Among 13 crystals that contain scandium, one with a band gap of 0.90 eV (tolerance 0.10 eV) is sought. Each candidate is calculated separately, PBEsol in ABINIT. Earlier calculations give the formation energy of each candidate:

| candidate | structure | formation energy (eV/atom) |
|---|---|---|
| CaSc2Te2Se2 | P2/m | -1.5545 |
| YScAlN3 | Imm2 | -1.5938 |
| Sc3AlGa4P8 | Fmm2 | -0.5697 |
| ScPd2Sn | Heusler | -0.9055 |
| ScAlGa2N4 | Cmmm | -0.9386 |
| ScGa2InO6 | P-3m1 | -2.2812 |
| ScInN2 | P4/mmm | -0.9112 |
| YSc4AlN6 | P4mm | -1.8286 |
| Sc3Zn2GaO8 | R-3m | -2.6856 |
| MgScCu2 | Heusler | -0.2036 |
| LiScO2 | Pnma | -3.0116 |
| ScIn2SbTe3Se3 | Imm2 | -0.4539 |
| ScGaN2 | P-4m2 | -1.0966 |

Earlier results for crystals that contain scandium show that those with a higher formation energy mostly have a smaller band gap. This guides the choice of the next candidate.

First candidate: YSc4AlN6, band gap 0.00 eV. Too low. Sc3Zn2GaO8, whose formation energy is -2.6856 eV/atom, is lower in formation energy and gives 3.01 eV. Drawing a straight line through the last two results gives about -2.0848 eV/atom for the formation energy. Of those left, ScGa2InO6 (-2.2812 eV/atom) is nearest: 2.10 eV. The search ended without a match. Based on the results so far and the search rule, the wanted crystal should have a formation energy between -2.2812 eV/atom and -1.8286 eV/atom, but none of the untried candidates falls in that range. The closest result was that of YSc4AlN6, at 0.00 eV.